### Finding the strain along [0001] under uniaxial stress that gives TaAgO3 (R-3c) a chosen effective hole mass

The aim here is to find the strain along [0001] under uniaxial stress that gives TaAgO3 (R-3c) an effective hole mass of 1.617 mₑ, within 0.020 mₑ. All runs use LDA, in SIESTA 5.4.2. The available runs are limited to -1.5, -0.75, 0, +0.75 and +1.5 %.

Starting at -0.75 %, the value is 1.827 mₑ. This is too high. One run does not show which way to go. So a second run is made at 0 %. It gives 1.726 mₑ. A linear estimate from the last two runs puts the target near +0.81 %. The closest available setting is +0.75 %, which gives 1.629 mₑ. This lies close enough to the target of 1.617 mₑ. The search stops after three runs.